# Among crystals that contain indium: a crystal with a target maximum zone-centre phonon frequency without LO shift

Here, 12 crystals that contain indium are candidates. One of them should have a maximum zone-centre phonon frequency without LO shift of 292.8 cm⁻¹, within 20.0 cm⁻¹. The candidates are calculated one by one with MACE-MPA-0, using MACE 0.3.16. Earlier work provides mean nearest-neighbour distance for each candidate, as listed in the following table.

| candidate | structure | mean nearest-neighbour distance (Å) |
|---|---|---|
| In4CoAu | R-3m | 2.680 |
| ScInO3 | C2/m | 2.076 |
| Al2GaInSb4 | Pm | 2.704 |
| In4Sb2AsP | Cm | 2.676 |
| GaIn3N4 | Cm | 2.074 |
| AlIn6As7 | Cm | 2.619 |
| Li2ScInS4 | P222_1 | 2.470 |
| BaHfIn2O6 | P4/mmm | 2.223 |
| Y2GaInO6 | R3 | 2.103 |
| Al5In | P2/m | 2.845 |
| LaIn2Sn | P4/mmm | 3.337 |
| In5BN6 | R3 | 1.924 |

Among crystals that contain indium, a larger mean nearest-neighbour distance has mostly been found together with a lower maximum zone-centre phonon frequency without LO shift. The choice of candidates is guided by this.

First, ScInO3 is calculated. The result is 616.6 cm⁻¹. The result is too high. A larger mean nearest-neighbour distance is therefore sought. Al2GaInSb4 is chosen (2.704 Å), and it gives 287.9 cm⁻¹. This is the crystal that was looked for, and the search ends.